Using HSE06@PBE in GPAW, we searched among 17 crystals of four elements for one whose band gap is 3.896 eV, allowing a deviation of 0.200 eV, and calculated the candidates one by one. Structural relaxation had already been carried out with PBEsol before these values were calculated.

The table below gives the mean atomic mass of each candidate, which was known before the search began.

| candidate | structure | mean atomic mass (u) |
|---|---|---|
| K4SiSnO6 | P2_1/m | 33.27 |
| Ca2TaGaO6 | I4/m | 42.68 |
| Al3GaIn8P12 | P1 | 60.04 |
| MgZn4CdO6 | R3 | 41.19 |
| Cs2NaLaCl6 | Fm-3m | 64.04 |
| Al2GaB2N5 | Cm | 21.53 |
| Cd5HgSe3S3 | Cm | 91.31 |
| MgZn2Cd2O5 | Cm | 45.99 |
| RbNaLi2Se4 | P-3m1 | 54.78 |
| MgZn2Te2Se | I-4m2 | 81.54 |
| Ga2InAs2P | Imm2 | 72.51 |
| Zn3CdSeS3 | Pm | 60.46 |
| Sr3ZnHF7 | Amm2 | 38.52 |
| CsPbIBr2 | Amm2 | 125.36 |
| Zn2GaInO5 | P6_3/mmc | 43.92 |
| Si3Ge2SnN8 | C2 | 32.88 |
| LiSn2BiO6 | R3 | 54.93 |

Since earlier work on crystals of four elements found that a higher mean atomic mass usually accompanies a smaller band gap, the candidates were chosen with this in mind.

The search opened with MgZn2Cd2O5, which gave 2.010 eV. As that fell short of the target, Al2GaB2N5 followed, a crystal with a lower mean atomic mass (21.53 u), and it gave 4.315 eV. A linear estimate from the latest two points places the target at a mean atomic mass of about 25.98 u, and Si3Ge2SnN8, whose mean atomic mass of 32.88 u is closest among those left, gave 3.762 eV. This is the crystal that was sought, so the search ended here after three runs.